Among 9 crystals that contain gallium, I looked for one with a mean nearest-neighbour distance of 1.92 Å within 0.05 Å, calculating the mean nearest-neighbour distance with r2SCAN in VASP for one candidate at a time. The following table lists the mean atomic mass, already known for every candidate.

```
candidate,mean atomic mass (u)
AlGa2Sb2As (F222),81
Al2GaIn2N5 (I-4m2),42
BaGaGeF (P4/nmm),75
GaBi3Br3 (Pm-3m),134
GaIn (Cmmm),92
AlGa2Sb2As (Imm2),81
GaIn3H12 (R-3m),27
Ga2CdSe4 (I-4),81
Ga4CdSb4S (R3m),91
```

Among crystals that contain gallium, a higher mean atomic mass has in earlier calculations mostly gone together with a larger mean nearest-neighbour distance, and I relied on this to choose the next candidate. I began with Ga4CdSb4S and found a mean nearest-neighbour distance of 2.58 Å. Since the result is above the target, the next candidate was Al2GaIn2N5, with a lower mean atomic mass of 42 u. This gave 1.99 Å. Drawing a straight line through the two most recent points, I expect the target at a mean atomic mass of roughly 36 u. I therefore calculated GaIn3H12, whose mean atomic mass of 27 u is the closest left, and obtained 1.84 Å. After three runs, the search ends without a match. The results so far, together with the rule that guided the search, place the wanted crystal at a mean atomic mass between 27 u and 42 u, yet none of the untried candidates falls in that interval. The closest value I obtained was 1.99 Å, for Al2GaIn2N5.